Picking one of the crystals that contain carbon by its shear modulus

This search covers 10 crystals that contain carbon. The target is a shear modulus of 137.42 GPa, within 7.00 GPa. We run PBE in CP2K 2026.2 for one candidate at a time. The table below shows the formation energy for each candidate. These values come from earlier calculations.

| candidate | structure | formation energy (eV/atom) |
|---|---|---|
| KYC4 | C2/m | 0.1542 |
| VGaC2 | R3m | 0.3641 |
| HfNbCN | P4/mmm | -1.2101 |
| TiTaC2 | P4/mmm | -0.8837 |
| TaGaC2 | R3m | 0.2248 |
| TaV3C4 | Pm-3m | -0.5277 |
| Sn2PbC3 | P3m1 | 1.0781 |
| Ge3C | P-4m2 | 0.5486 |
| Ge3C | P6_3mc | 0.6054 |
| TaC | WC type | -0.3007 |

Earlier results for crystals that contain carbon show a pattern. Those with a higher formation energy mostly have a lower shear modulus. This guides our choice.

1. The first candidate is HfNbCN. The calculation gives 182.25 GPa.
2. The result is too high. Next comes a crystal with a higher formation energy. We take TiTaC2 (-0.8837 eV/atom) and get 219.52 GPa.
3. With TiTaC2, we are further from the target than before. The rule of thumb is not exact, and the formation energy is not the whole story. We continue. As the last result was too high, the search moved to a higher formation energy and took KYC4 (0.1542 eV/atom), giving 19.30 GPa.
4. The linear estimate for the formation energy is about -0.4581 eV/atom. No crystal left matches it exactly. TaV3C4 comes closest with -0.5277 eV/atom and gives 214.59 GPa.
5. We draw a straight line through the last two results. It points to a formation energy of about -0.2582 eV/atom. The closest remaining crystal is TaC (-0.3007 eV/atom). Its result is 138.91 GPa.

This matches the target of 137.42 GPa. The search ends here.